Screening crystals that contain indium for a chosen mean nearest-neighbour distance

I looked among 14 crystals that contain indium for a mean nearest-neighbour distance of 2.455 Å, within 0.030 Å. The mean nearest-neighbour distance was calculated for one candidate after another, with LDA in SIESTA 5.4.2.

Below, each candidate is listed with its known mean atomic mass.

```
candidate     structure  mean atomic mass (u)
GaIn2Sb3          I-4m2                   111
InAuPd2          P4/mmm                   131
Al3GaIn2As6          Cm                    69
GaInAs2          P4/mmm                    84
InB3As4           P-43m                    56
InAuI4            P-3m1                   137
InSe               C2/m                    97
InTlP2              R3m                    95
Al4In4Sb5As3       P3m1                    88
MgIn2Se4         spinel                    81
InTe             I4/mcm                   121
Li5InTeN2        P4/mmm                    34
NaIn              Fd-3m                    69
Ga2InAsP2          Imm2                    65
```

Among crystals that contain indium, earlier results show that those with a higher mean atomic mass mostly have a larger mean nearest-neighbour distance. I used this to guide the choice.

My first calculation was for Al4In4Sb5As3. The result is 2.626 Å.

That is too high, so I turned next to a crystal with a lower mean atomic mass: Al3GaIn2As6, whose mean atomic mass is 69 u. It gives 2.468 Å.

I therefore take this crystal as the answer to the search, after two runs in total.